It is to be determined at which biaxial strain in the (001) plane the density of Ti5C2N3 (C2/m) reaches 5.101 g/cm³, within 0.006 g/cm³. This is answered by calculations with PBE in CP2K 2026.2. Only the settings 0, +0.5, +1 and +1.5 % are available for runs.

Starting at 0 %, the first result is 5.176 g/cm³. Because stretching a crystal usually lowers its density and the current value is too high, +0.5 % is chosen for the next run. It yields 5.138 g/cm³. A straight line through the last two runs reaches the target at about +0.99 %. The nearest available setting, +1 %, is used next and gives 5.099 g/cm³. The target is thereby met within the tolerance, so no further runs are made.